The question is which of 11 films that contain oxygen has an electron affinity of 4.18 eV. A tolerance of 0.10 eV is allowed. Each candidate is calculated one at a time with WC in GPAW 26.7.0. A separate relaxation with PBE gave the crystal structures.

From earlier calculations we have the following band gaps.

| candidate | crystal structure | film | band gap (eV) |
|---|---|---|---|
| Pb2O3(010) | P2_1/c | 11.5 Å | 0.87 |
| CaSO4(110) | F-43m | 9.1 Å | 4.20 |
| SnSiO4(100) | – | 9 Å, O at the surface | 1.66 |
| MgTi2O5(001) | Cmcm | 5.1 Å | 2.59 |
| Rh2O3(0001) | R-3c | 7.0 Å | 0.28 |
| SnO2(0001) | P3_221 | 10.6 Å | 1.72 |
| Ta2O5(010) | Cmmm | 19.7 Å | 0.91 |
| SiSnSeO3(100) | – | 9 Å, Se at the surface | 0.46 |
| SiO2(001) | P4_12_12 | 5.3 Å | 3.66 |
| Tl6TeO6(0001) | R-3 | 11.2 Å | 1.70 |
| LiTaO3(11-20) | R3c | 10.4 Å | 3.40 |

The choice rests on earlier results for films that contain oxygen. There, a larger band gap mostly comes with a smaller electron affinity.

The first candidate is Rh2O3(0001). Its electron affinity comes out as 4.62 eV. This is too high. So a crystal with a larger band gap comes next. That is Pb2O3(010), with a band gap of 0.87 eV. It gives 4.23 eV. This crystal is the one we were looking for. The search ends.